Among 14 crystals that contain iodine, one with a volume per atom of 45.2 Å³, within 0.9 Å³, is sought. Each candidate gets a separate PBE+D3 calculation in CP2K 2026.2.

The candidates and their known mean atomic masses:

```json
[
  {"candidate": "AgIO4", "structure": "I-42m", "mean atomic mass (u)": 49.79},
  {"candidate": "SrLi4Se2I2", "structure": "P4/mmm", "mean atomic mass (u)": 58.57},
  {"candidate": "NaLaSbI", "structure": "P4/mmm", "mean atomic mass (u)": 102.64},
  {"candidate": "Cs3HI2", "structure": "P4/mmm", "mean atomic mass (u)": 108.92},
  {"candidate": "Bi2TeI", "structure": "R-3m", "mean atomic mass (u)": 168.12},
  {"candidate": "KNaAgI3", "structure": "Pmm2", "mean atomic mass (u)": 91.78},
  {"candidate": "Rb2IBr", "structure": "P4/mmm", "mean atomic mass (u)": 94.44},
  {"candidate": "Cs2IBr", "structure": "P4/mmm", "mean atomic mass (u)": 118.16},
  {"candidate": "RbPbI2Br", "structure": "P4/mmm", "mean atomic mass (u)": 125.27},
  {"candidate": "K2IBr", "structure": "P4/mmm", "mean atomic mass (u)": 71.25},
  {"candidate": "Ag2IBr", "structure": "P4/nmm", "mean atomic mass (u)": 105.64},
  {"candidate": "CsPbIBr2", "structure": "P4/mmm", "mean atomic mass (u)": 125.36},
  {"candidate": "Cs2Pb2I3Br2Cl", "structure": "Fmmm", "mean atomic mass (u)": 125.62},
  {"candidate": "Zn2As3I", "structure": "C2/c", "mean atomic mass (u)": 80.40}
]
```

In earlier results for crystals that contain iodine, those with a higher mean atomic mass mostly have a larger volume per atom. The choice of candidate follows this trend.

First calculated is NaLaSbI: 33.8 Å³.

A higher mean atomic mass should raise the result, so Cs2Pb2I3Br2Cl (125.62 u) follows and gives 45.7 Å³.

The search ends here. This crystal meets the target of 45.2 Å³.